# Adjusting the biaxial strain in the (001) plane to reach a target density in Cd4TeSeS2 (Cm)

Here we search for the biaxial strain in the (001) plane that gives Cd4TeSeS2 (Cm) a density of 5.57 g/cm³, to within 0.01 g/cm³. The calculations are done with PBEsol, using GPAW. Before we look for an answer, keep in mind that calculations can only be run at a fixed set of settings, namely -3, -2, -1 and 0 %.

The first run, at 0 %, gives 5.42 g/cm³. At this point the result is too low. Here a basic fact helps us: stretching a crystal usually lowers its density. Following it, we choose -2 % for the next run and obtain 5.52 g/cm³. A linear estimate from the last two runs puts the target at about -3.0 %. The nearest setting we can use is -3 %, which gives 5.57 g/cm³. Because this is within the tolerance, the search is finished after three runs.